This section traces a search for the pressure at which the shortest interatomic distance of MoS2 (2H-MoS2 type) equals 2.262 Å, within 0.007 Å, based on PBEsol calculations performed in the unnamed code. No settings other than -2, -1, 0, 3, 7, 15, 30, 50, 75 and 100 GPa were considered in the runs.

At 0 GPa, the initial run returns 2.380 Å. The current value is too high, and the physics offers a clear guide here: pressure usually brings the atoms closer together. Following this, the search turns to 30 GPa, where the value is 2.318 Å. Fitting a straight line to the last two results gives an estimate of about 57.1 GPa. The nearest available choice is 50 GPa, where the calculation returns 2.292 Å. A linear estimate from the last two results places the target near 73.1 GPa. We therefore run at 75 GPa, the closest available setting, and obtain 2.266 Å. The value falls within the tolerance, and the search stops here, having used four runs.